### The biaxial strain in the (0001) plane at which MgZnO2 (R3m) reaches the wanted band gap

The question was at which biaxial strain in the (0001) plane the band gap of MgZnO2 (R3m) reaches 2.064 eV, to within 0.004 eV. I've tried to answer it with r2SCAN calculations in VASP. I should mention that the crystal structures were relaxed beforehand with PBE, not with the method used here. The set-up only allows runs at 0, +1, +2 and +3 %, so I can't check any intermediate values.

To begin with I did a run at 0 % and got 2.117 eV.

The first run used a setting at one end of the range, and its result was too high. That leaves only the settings on one side, so I tried +2 % next, which gave 2.063 eV. That falls within the tolerance, so no further runs were needed.